For 12 films with (11-20) faces that contain bismuth, the ionisation energy is calculated successively with PBE in VASP 6.6.1 until one is found with a value of 4.07 eV, within 0.03 eV. Earlier calculations provide the mean nearest-neighbour distance of each candidate, as listed in the following table.

```
candidate            crystal structure                    film  mean nearest-neighbour distance (Å)
GaInBiAs(11-20)                    R3m                   6.7 Å                               2.6058
TlBiS2(11-20)                     R-3m                   8.3 Å                               2.7215
AlInBiSb(11-20)                    R3m                   6.9 Å                               2.7604
SrAuBi(11-20)                 P6_3/mmc                   4.9 Å                               2.9084
CdSnBiP(11-20)                     R3m                   8.9 Å                               2.6210
Mg3Bi2(11-20)                    P-3m1                   9.4 Å                               2.9379
Lu2Sc2BiSb2P(11-20)                  –   9 Å, P at the surface                               2.7393
Ga4BiSbP2(11-20)                     –  8 Å, Bi at the surface                               2.4457
Al2BiAs(11-20)                     R3m                   4.3 Å                               2.5095
TlBiSe2(11-20)                    R-3m                   8.6 Å                               2.8514
InAu2BiSb2(11-20)                  R3m                   4.6 Å                               2.7644
SrMg2Bi2(11-20)                  P-3m1                   9.7 Å                               3.0139
```

Earlier results for films with (11-20) faces that contain bismuth show that those with a larger mean nearest-neighbour distance mostly have a lower ionisation energy, and this tendency guides the choice of candidates. For AlInBiSb(11-20), the first candidate, the ionisation energy is found to be 4.53 eV. Since the value exceeds the target, the search turns to a crystal with a larger mean nearest-neighbour distance, namely SrMg2Bi2(11-20) (3.0139 Å). The result is 4.07 eV. This crystal thus satisfies the condition of the search, which ends here.